Finding the right mean nearest-neighbour distance among crystals of space group Cm

To find which of 12 crystals of space group Cm reached a mean nearest-neighbour distance of 2.899 Å, within 0.040 Å, candidates were calculated singly with rev-vdW-DF2 in VASP. Each candidate's mean atomic mass was already available and is listed below.

| candidate | mean atomic mass (u) |
|---|---|
| Pt2AsPSe6 | 97.0 |
| Zn7GeO8 | 41.1 |
| ZnSnO2 | 54.0 |
| ZnCdGe2O4 | 48.4 |
| Bi5SbTe4S5 | 122.5 |
| Sn3Sb6Te11Se | 122.3 |
| Mg2CuGeO4 | 31.1 |
| Cu3GeO4 | 40.9 |
| HfSn2Se5S | 93.6 |
| Bi6Te3Se4S2 | 134.4 |
| Bi4TeSe3S2 | 126.5 |
| WSeS | 98.3 |

Among crystals of space group Cm, a higher mean atomic mass had mostly gone together with a larger mean nearest-neighbour distance in earlier results. The search made use of this.

1. The calculation for WSeS, the first candidate, gave 2.456 Å.
2. The result fell short, so a crystal with a higher mean atomic mass came next. Bi6Te3Se4S2, at 134.4 u, gave 2.917 Å.

This was the crystal in question, since its value lay within the tolerance of the target.